## Which of the crystals that contain germanium has the required longitudinal speed of sound?

The task is to find, among 11 crystals that contain germanium, a crystal whose longitudinal speed of sound is 6.17 km/s within 0.10 km/s. Each candidate is calculated in turn with PET-OMat-S, using UPET.

The table lists the candidates together with their mean atomic masses, which are already known.

```
candidate     structure  mean atomic mass (u)
W2Mo2Si7Ge         P4mm                  69.1
VCo8Si2Ge            Pm                  54.3
Si6GeC7           I-4m2                  23.2
Co3Mo3Si2Ge2         Pm                  66.6
Ru2SiGe          P2_1/m                  75.7
Si7GeSn2C2           Cm                  44.2
CuGe2Te2Se         Imm2                  90.5
Ca6SiGeN2         Fm-3m                  36.9
Si3Ge7             Imm2                  59.3
Cd2Ge2BiAs2P         C2                  95.0
GeSn2C            P-4m2                  80.5
```

For crystals that contain germanium, earlier results indicate that the longitudinal speed of sound is mostly lower where the mean atomic mass is higher. We let this steer the search.

The search opens with GeSn2C, which gives 4.28 km/s. Since the value is too low, we choose Si3Ge7, with a lower mean atomic mass of 59.3 u, and obtain 5.47 km/s. From a linear estimate, a mean atomic mass of about 46.8 u should hit the target. Of the remaining crystals, Si7GeSn2C2 is closest at 44.2 u, and its result is 6.11 km/s. This is the crystal we were looking for, so the search ends here.